For VC (WC type), the biaxial strain in the (0001) plane giving a Fermi velocity of 3.63 ×10⁵ m/s within 0.02 ×10⁵ m/s is located with r2SCAN calculations in VASP. Runs exist for -2, -1, 0, +1 and +2 % and for no other setting.

We start at 0 %, which gives 3.70 ×10⁵ m/s. The value is too high. Since a single run gives no direction, a second run follows at -1 %, giving 3.80 ×10⁵ m/s. A straight line through the last two runs reaches the target at about +0.7 %. The nearest available setting, +1 %, gives 3.62 ×10⁵ m/s. With 3.62 ×10⁵ m/s at +1 %, the target of 3.63 ×10⁵ m/s is reached after three runs.